### Which of the crystals of space group Ima2 has the band gap we need

We are looking among 8 crystals of space group Ima2 for one with a band gap of 1.43 eV, to within 0.05 eV. Each candidate is calculated separately with r2SCAN in VASP 6.6.1. Each candidate's mean atomic mass is known in advance and given below.

```json
[
  {"candidate": "Cd2TeSe", "mean atomic mass (u)": 107.85},
  {"candidate": "CdSnTeSe", "mean atomic mass (u)": 109.42},
  {"candidate": "SiGeO4", "mean atomic mass (u)": 27.45},
  {"candidate": "FeGePb", "mean atomic mass (u)": 111.89},
  {"candidate": "Sr2In2O5", "mean atomic mass (u)": 53.88},
  {"candidate": "CdHgSeS", "mean atomic mass (u)": 106.01},
  {"candidate": "Ga2TeSe", "mean atomic mass (u)": 86.50},
  {"candidate": "NbAg3Te3Se", "mean atomic mass (u)": 109.79}
]
```

To pick candidates we lean on earlier results for crystals of space group Ima2: those with a higher mean atomic mass mostly have a smaller band gap.

Our first calculation is for FeGePb: 0.00 eV.

Since we fell short, we look for a lower mean atomic mass. Ga2TeSe, at 86.50 u, gives 0.43 eV.

A linear estimate from the last two results points to a mean atomic mass of about 27.45 u. The closest remaining candidate is SiGeO4, at 27.45 u. It gives 4.91 eV.

The result is above the target. We move to a higher mean atomic mass and pick Sr2In2O5 (53.88 u), which gives 1.45 eV.

This is within the tolerance, so the search ends with this crystal after four runs.